Among 13 crystals that contain potassium, a crystal with an effective hole mass of 0.48 mₑ is sought, with a tolerance of 0.07 mₑ. Each candidate is calculated in turn, using PBE in GPAW 26.7.0. Earlier calculations provide the minimum direct gap of the candidates. The following table summarises them.

```json
[
  {"candidate": "KLaZr2O6", "structure": "I-42m", "minimum direct gap (eV)": 3.65},
  {"candidate": "K2CuBiCl6", "structure": "Fm-3m", "minimum direct gap (eV)": 1.73},
  {"candidate": "K3GaSe3", "structure": "P2_1/c", "minimum direct gap (eV)": 2.20},
  {"candidate": "KInS2", "structure": "R-3m", "minimum direct gap (eV)": 2.03},
  {"candidate": "K5NaSe3", "structure": "P-62m", "minimum direct gap (eV)": 1.19},
  {"candidate": "K2BrCl", "structure": "P4mm", "minimum direct gap (eV)": 4.24},
  {"candidate": "KLiCu2Te2", "structure": "P-3m1", "minimum direct gap (eV)": 0.79},
  {"candidate": "KLi4Ag3S4", "structure": "P-43m", "minimum direct gap (eV)": 0.98},
  {"candidate": "KLiBr2", "structure": "P4/mmm", "minimum direct gap (eV)": 3.36},
  {"candidate": "KVCu2Se4", "structure": "Ama2", "minimum direct gap (eV)": 0.91},
  {"candidate": "K2SrSnCl6", "structure": "P4/mmm", "minimum direct gap (eV)": 1.70},
  {"candidate": "K2Au2I3Cl3", "structure": "Fmm2", "minimum direct gap (eV)": 0.53},
  {"candidate": "KSnF3", "structure": "cubic perovskite", "minimum direct gap (eV)": 1.71}
]
```

Earlier results for crystals that contain potassium show that those with a larger minimum direct gap mostly have a larger effective hole mass. This guides the choice of candidates.

The first candidate is KSnF3. Its effective hole mass comes out as 0.24 mₑ.

Since the result is too low, KInS2 is chosen next for its larger minimum direct gap of 2.03 eV. It yields 0.72 mₑ.

A straight line through the last two points indicates a minimum direct gap of about 1.87 eV, and K2CuBiCl6, whose minimum direct gap of 1.73 eV is the nearest among the rest, returns 0.49 mₑ.

This crystal is therefore the one that was sought.